Among 10 crystals that contain silicon, I searched for one whose minimum direct gap equals 1.393 eV to within 0.300 eV, using PBE0@PBE calculations in GPAW 26.7.0, one candidate at a time. The crystal structures had been relaxed with PBEsol before these calculations. The table below gives the known mean atomic mass for every candidate.

| candidate | structure | mean atomic mass (u) |
|---|---|---|
| SiGeO4 | I4_1md | 27 |
| Si5Ge3 | Cm | 45 |
| Si3GeSn2 | I-4m2 | 66 |
| Si7Ge | P-4m2 | 34 |
| SiO2 | P6_222 | 20 |
| Si3Ge | P2/m | 39 |
| SiO2 | Fddd | 20 |
| In2SiGeO7 | Cm | 40 |
| SiGe3O8 | R-3 | 31 |
| ZnSiP2 | I-42d | 39 |

Among crystals that contain silicon, a higher mean atomic mass has mostly gone with a smaller minimum direct gap in earlier results, and I chose candidates accordingly. For the first candidate, Si7Ge, the calculation gives 1.818 eV. The value is above the target. Moving to a higher mean atomic mass, I calculated Si3Ge, whose mean atomic mass is 39 u, and found 1.517 eV. The search therefore ends here, with this crystal as the one sought.